Finding the strain along [001] under uniaxial stress that gives WMo3 (P2/m) the wanted volume per atom

We want to find the strain along [001] under uniaxial stress at which WMo3 (P2/m) has a volume per atom of 15.78 Å³, within 0.01 Å³. The runs are done with r2SCAN in VASP. Keep in mind that calculations are available only at -0.75, 0, +0.75 and +1.5 %, so the answer has to be one of these settings.

The first run, at 0 %, gives 15.76 Å³.
So far the result is too low. Recall that stretching a crystal usually gives it more volume. Following that, we try +0.75 % next and obtain 15.81 Å³.
We have run out of settings. The results for 0 % and +0.75 %, two neighbours in the list, bracket the target of 15.78 Å³, but each misses it by more than the tolerance allows. The nearer one is 0 % with 15.76 Å³. Linear interpolation between the two suggests a value of about +0.30 % would hit the target.